The aim here is to identify, among 11 bismuth-doped crystals, a crystal whose substitution energy equals 1.022 eV within 0.100 eV. Candidates are calculated one after another with PBEsol in GPAW.

The table below lists the distance to the site's neighbours of each candidate, taken from earlier calculations.

| candidate | crystal structure | defect | mean distance to neighbours (Å) |
|---|---|---|---|
| Si5Sn | I-4m2 | Bi-doped, cell of 30 atoms | 2.653 |
| SiGe2Pb | P-4m2 | Bi-doped, cell of 32 atoms | 2.785 |
| CdCu2SiSe4 | I-4 | Bi-doped, cell of 32 atoms | 2.818 |
| SnC | zinc blende | Bi-doped, cell of 32 atoms | 2.312 |
| Sn3TeSe2 | P-3m1 | Bi-doped, cell of 24 atoms | 3.083 |
| SnPbTeS | R3m | Bi-doped, cell of 28 atoms | 3.007 |
| ZnS | P6_3mc | Bi-doped, cell of 32 atoms | 2.710 |
| B5Sb2AsP2 | R3m | Bi-doped, cell of 30 atoms | 2.261 |
| GeO2 | P4_2/mnm | Bi-doped, cell of 24 atoms | 2.125 |
| NbSeS | – | Bi-doped, sheet, cell of 36 atoms | 3.051 |
| PbF2 | Immm | Bi-doped, +1.6% biaxial strain in the (110) plane, cell of 24 atoms | 2.432 |

Previous results for bismuth-doped crystals indicate that the substitution energy is mostly lower where the distance to the site's neighbours is larger. This relation informs the selection.

The first calculation, for Bi-doped CdCu2SiSe4, gives a substitution energy of 2.234 eV. To lower the result, the search moves to a larger distance to the site's neighbours, selecting Bi-doped Sn3TeSe2 (3.083 Å). The value obtained is 0.986 eV. This crystal is therefore the one sought, and the search ends.